The task is to find, among 11 point defects in crystals that contain sulfur, a crystal with a change in volume per atom of -1.403 % within 0.200 %. We calculate one candidate after another with r2SCAN+D3(BJ), using GPAW. Earlier calculations give the distance to the site's neighbours of each candidate, as listed below.

```
candidate	crystal structure	defect	mean distance to neighbours (Å)
HfTeS	P3m1	I-doped, cell of 27 atoms	2.9604
Sn2SeS3	P3m1	Sb-doped, cell of 24 atoms	2.8971
ZrSnSeS3	P3m1	Cl-doped, cell of 24 atoms	2.7595
WS2	P6_3/mmc	Ta-doped, cell of 24 atoms	2.4312
W2TeSe2S	P3m1	25% P	2.3819
ZrHf4S10	C2/m	10% As	2.7056
ZrHf2SeS5	P3m1	I-doped, cell of 36 atoms	2.9326
TaWSeS3	P3m1	8.33% P	2.4454
TiMoS4	P-6m2	25% Nb	2.4333
W2TeSeS2	P3m1	Mo-doped, cell of 24 atoms	2.5546
W3MoSeS7	P3m1	14.3% Sb	2.8736
```

Earlier results show a trend for point defects in crystals that contain sulfur. When their distance to the site's neighbours is larger, their change in volume per atom is mostly larger as well, so I let this guide the choice.

The search opens with I-doped HfTeS, which gives 3.504 %. With the result above the target, we turn to a smaller distance to the site's neighbours. The candidate W2TeSe2S with 25% P has a distance to the site's neighbours of 2.3819 Å and gives -1.355 %. The result falls within the tolerance, so this is the crystal the search is after.